At which share of Mo replaced by Ti does the density of MoB2 (P6/mmm) reach 5.6 g/cm³, within 0.1 g/cm³? PBEsol calculations in VASP 6.6.1 answer this. The answer is limited to the computed settings, which are 0, 33.3, 66.7 and 100 %.

A first calculation at 0 % yields 7.5 g/cm³.

Because the first run, at the end of the range, gave too high a value, all remaining candidates lie on one side. The next is 66.7 %, with a result of 5.6 g/cm³.

The result meets the target of 5.6 g/cm³ within the tolerance. The search is complete.